PBEsol calculations in Quantum ESPRESSO locate the pressure that gives NaBr (rock salt) an entropy at 298 K of 38.0 J/(K·mol of atoms), within 0.3 J/(K·mol of atoms). The available runs cover 0, 2, 4 and 6 GPa and no settings in between.

At 0 GPa, the first run yields 43.2 J/(K·mol of atoms). The search opens at the extreme end of the range, and the result there is too high. That leaves settings on one side only. We run 2 GPa next and obtain 40.2 J/(K·mol of atoms). The linear estimate from the last two runs puts the target near 3.5 GPa. We run the closest setting, 4 GPa, and get 38.2 J/(K·mol of atoms). This lies within the tolerance around the target of 38.0 J/(K·mol of atoms), so the search stops after three runs.